We look for the share of C replaced by Si that gives C (diamond) a volume per atom of 16.97 Å³, within 0.70 Å³. Each run is an LDA calculation in CP2K. Runs were possible at a fixed set of settings only. These were 0, 25, 50, 87.5 and 100 %.

The first run is at 100 %. It gives 19.57 Å³. With 50 %, the value is 10.07 Å³. This setting comes next because the first run, at one end of the range, gave a value that was too high. Only one side was left to try. A straight line through the last two runs hits the target at about 86 %. The nearest available setting is 87.5 %. It gives 16.75 Å³. The value is within the tolerance. No further runs are needed.